Search among crystals with the wurtzite structure for a target elastic constant C11

Here, 11 crystals with the wurtzite structure are candidates, and the task is to find one whose elastic constant C11 is 85 GPa, within 6 GPa. Elastic constant C11 is calculated for each in turn with MACE-MPA-0 in MACE. Earlier calculations give the mean nearest-neighbour distance for each candidate, as listed below.

| candidate | mean nearest-neighbour distance (Å) |
|---|---|
| InP | 2.59 |
| MgS | 2.47 |
| InBi | 2.94 |
| InN | 2.19 |
| HgSe | 2.72 |
| ZnSe | 2.49 |
| InSb | 2.86 |
| BeTe | 2.47 |
| CdTe | 2.88 |
| InAs | 2.68 |
| AlN | 1.90 |

For crystals with the wurtzite structure, earlier results indicate that the elastic constant C11 is mostly lower where the mean nearest-neighbour distance is larger, which informs the choice of candidate.

The search begins with InBi, which gives 50 GPa. InSb follows, as its mean nearest-neighbour distance of 2.86 Å is smaller and the last result was too low. The result is 64 GPa. A straight line through the last two results puts the target at a mean nearest-neighbour distance of about 2.74 Å. Of those left, HgSe comes nearest (2.72 Å), and it gives 58 GPa. The result for HgSe moved away from the target, against the rule of thumb, so mean nearest-neighbour distance is not all that counts. The search goes on. Since the result is too low, InP is chosen for its smaller mean nearest-neighbour distance (2.59 Å). It gives 105 GPa. The last two results, joined by a straight line, suggest a mean nearest-neighbour distance near 2.65 Å. Next is InAs (2.68 Å), the closest remaining, with 83 GPa. With the target of 85 GPa met within the tolerance, this crystal is the one that was looked for.